Crystals that contain lead: selection by longitudinal speed of sound

The aim is to find, among 10 crystals that contain lead, one with a longitudinal speed of sound of 5.00 km/s within 0.10 km/s. Candidates are calculated one at a time with MACE-MPA-0 in MACE 0.3.16.

The table below lists the mean nearest-neighbour distance for each candidate, taken from earlier calculations.

```
candidate   structure  mean nearest-neighbour distance (Å)
ZrPb2            Cmcm                               3.1159
Pb2SeS         P4/mmm                               3.0629
HfTiPb2O6        Amm2                               2.0343
PbTiO3           P4mm                               1.9939
Pb2SeS           C2/m                               3.0376
PbSb2O6          R-3m                               2.0656
SiGePb2O8          Pm                               1.9473
Li4ZnRh2Pb        R3m                               2.5975
Si3Ge2PbN8         Pm                               1.8065
Li4HgRh2Pb        R3m                               2.7088
```

Earlier results for crystals that contain lead show that those with a larger mean nearest-neighbour distance mostly have a lower longitudinal speed of sound. This guides the choice of candidates.

For the first candidate, Si3Ge2PbN8, the longitudinal speed of sound is found to be 6.25 km/s. The value lies above the target. The next candidate has a larger mean nearest-neighbour distance: Li4ZnRh2Pb, at 2.5975 Å, which gives 3.75 km/s. Drawing a straight line through the two latest results gives a mean nearest-neighbour distance of about 2.2020 Å. PbSb2O6, with 2.0656 Å, is closest among those left and yields 4.96 km/s. The crystal therefore meets the requirement, and the search stops after three runs.